In this example we want to find the biaxial strain in the (0001) plane at which the volume per atom of Hg2SeS (P3m1) comes to 27.17 Å³, within 0.05 Å³. We answer this with calculations using r2SCAN in VASP. Only -3.6, -2.4, -1.2 and 0 % are available as settings for the runs, and any answer must be chosen from among them.

Our first calculation, at 0 %, yields 27.91 Å³.

With a value that is too high, we can use what physics tells us to pick the next setting. In this case stretching a crystal usually gives it more volume, which points toward −2.4 %, and that setting gives 27.19 Å³.

The result lies within the tolerance, which means the search is finished. Reaching 27.17 Å³ took two runs.